A screen of crystals of the NiAs type for a desired Fermi velocity

The question addressed here is which of 12 crystals of the NiAs type has a Fermi velocity of 3.4 ×10⁵ m/s, within 0.2 ×10⁵ m/s. The Fermi velocity is calculated with WC in Quantum ESPRESSO for one candidate at a time. Before these calculations were carried out, the crystal structures had been relaxed with a different method, PBE. The table below lists the candidates together with their mean atomic mass, which is already known.

\begin{tabular}{lr}
\hline
candidate & mean atomic mass (u) \\
\hline
CrPb & 130 \\
PtBi & 202 \\
PdBi & 158 \\
NiBi & 134 \\
RhBi & 156 \\
CrP & 41 \\
CrAs & 63 \\
PtSb & 158 \\
NiS & 45 \\
PdTe & 117 \\
CrSb & 87 \\
BiSb & 165 \\
\hline
\end{tabular}

For crystals of the NiAs type, earlier results indicate that a higher mean atomic mass mostly comes with a higher Fermi velocity. This relation is used to direct the search.

Starting with CrAs, the calculation gives a Fermi velocity of 4.3 ×10⁵ m/s.

The result is too high, so a candidate with a lower mean atomic mass is needed, and CrP, at 41 u, gives 3.5 ×10⁵ m/s.

With this result, the crystal in question is identified as the one that was sought, after two runs in total.